**Search over biaxial strain in the (010) plane for a target band gap in In4AsP3 (Cm)**

This report covers a search for the biaxial strain in the (010) plane that gives In4AsP3 (Cm) a band gap of 0.320 eV within 0.004 eV, based on PBEsol calculations in VASP. Runs can only be made at the following settings: -1, -0.5, 0 and +0.5 %.

Starting at 0 %, the result is 0.282 eV.

Below target. A run at -0.5 % is added to determine the direction and returns 0.320 eV. This agrees with the target within tolerance, which ends the search.